## Finding a match for a specified maximum zone-centre phonon frequency without LO shift among crystals that contain scandium

To find a crystal among 12 crystals that contain scandium whose maximum zone-centre phonon frequency without LO shift equals 588.2 cm⁻¹ within 20.0 cm⁻¹, we calculated the maximum zone-centre phonon frequency without LO shift candidate by candidate using PET-OMat-S+D3(BJ) in UPET.

For each candidate, the mean nearest-neighbour distance obtained in earlier calculations is given in the table below.

```
candidate    structure  mean nearest-neighbour distance (Å)
YScAlN3           P3m1                                 2.21
YScInN3           P3m1                                 2.31
YScN2         I4_1/amd                                 2.28
YSc4N5            C2/m                                 2.22
ScGaCl6             R3                                 2.40
NaScTe2         I4/mcm                                 2.97
LaScO3           P-6m2                                 2.22
Sc3Al2GaN6        Amm2                                 1.97
ScInB2S6           R-3                                 1.96
ScSb3Te3Se3        R3m                                 2.88
YSc2AlN4         I-4m2                                 2.17
YScN2              R3m                                 2.14
```

Since earlier results for crystals that contain scandium show that a lower maximum zone-centre phonon frequency without LO shift is mostly found where the mean nearest-neighbour distance is larger, the search was directed accordingly.

We began with YScN2 (I4_1/amd), for which the calculation yields 487.0 cm⁻¹. The value falls short of the target, and we therefore selected YScN2 (R3m), whose mean nearest-neighbour distance of 2.14 Å is smaller. Its calculation gives 592.8 cm⁻¹. The crystal thus meets the target of 588.2 cm⁻¹ within the tolerance and is the one the search was aimed at.